Which of the crystals with the wurtzite structure has the wanted effective hole mass: work so far

We are looking for a crystal among 9 crystals with the wurtzite structure whose effective hole mass is 0.33 mₑ, to within 0.02 mₑ. Each candidate is calculated with rSCAN in GPAW, one after the other. For each candidate, the band gap is known from previous calculations, as listed below.

```
candidate  band gap (eV)
AlN                  5.0
CdSe                 1.1
CdS                  1.6
BP                   1.2
GaN                  2.3
AlP                  2.3
InP                  1.1
BN                   5.7
GaP                  1.7
```

We let earlier results guide the search. For crystals with the wurtzite structure, those with a larger band gap have mostly shown a larger effective hole mass.

We started with CdS, which gives 0.41 mₑ. The target lies lower, so we went to a crystal with a smaller band gap: CdSe, at 1.1 eV, which gives 0.26 mₑ. From a linear estimate through the last two points, the target corresponds to a band gap near 1.3 eV. The closest candidate left is BP, at 1.2 eV, which yields 0.34 mₑ. This crystal meets the target within the tolerance, so no further candidates were needed after three runs.